At which biaxial strain in the (001) plane does the minimum direct gap of SiPbO3 (cubic perovskite) come to 2.970 eV, within 0.040 eV? Calculations with r2SCAN in the unnamed code are used to answer this. No runs can be made at settings other than -4.5, -3, -1.5 and 0 %.

The initial run is at 0 %. It gives 3.749 eV. The first run used the setting at one end of the range. Its value was too high. Only settings on one side are left, so -1.5 % is next. It gives 3.515 eV. From a straight line through the two latest points, the target lies at about -5.0 %. At -4.5 %, the nearest setting, the result is 2.963 eV. With this result the target of 2.970 eV is met within the tolerance, after three runs in total.